The question was at which pressure the lattice parameter a of TiPbSO2 (Amm2) reached 4.86 Å, within 0.01 Å. We answered it with PBE calculations in Quantum ESPRESSO 7.5. Runs were possible only at 0, 4, 8 and 12 GPa.

A first run at 0 GPa came out at 4.94 Å. Pressure usually shortens the lattice parameters. The value so far was too high, so this fixed the side to search. We ran 8 GPa and obtained 4.78 Å. The linear estimate from the last two runs was about 4.0 GPa. The nearest setting we could use was 4 GPa. There the value was 4.85 Å. That fell within the tolerance. No further run was needed.